## Finding the thickness of a film with (001) faces that gives CsCl (rock salt) a chosen band gap

Which thickness of a film with (001) faces gives CsCl (rock salt) a band gap of 5.92 eV, within 0.01 eV? To find out, we calculate the band gap with HSE06@PBE in GPAW at several settings. The crystal structures used here had been relaxed beforehand with PBEsol. Only the settings 3.5, 6.9, 10.4 and 13.8 Å are open to calculation, and no values in between can be tried.

The first run, at 6.9 Å, gives 5.88 eV. Too low, then. One point says nothing about direction, so we add a run at 13.8 Å and obtain 5.94 eV. Since 6.9 Å and 13.8 Å bracket the target, the next run is at 10.4 Å, between the two. The result is 5.92 eV. The search is finished, since this value is close enough to 5.92 eV. It took three runs.